For SiGe2 (I-4m2), the biaxial strain in the (001) plane was sought at which the density equalled 4.500 g/cm³ to within 0.008 g/cm³. The runs used LDA in VASP. The set of settings at which runs could be made was restricted to -1, 0, +1 and +2 %.

A first calculation was made at 0 %. The result was 4.447 g/cm³. Because stretching a crystal usually lowers its density, a result that was too low indicated which side to search next. The workflow ran -1 % and obtained 4.502 g/cm³. This was within the tolerance of the target, and the search ended after two runs. Between the runs made, the value of exactly 4.500 g/cm³ corresponded to about -0.96 %.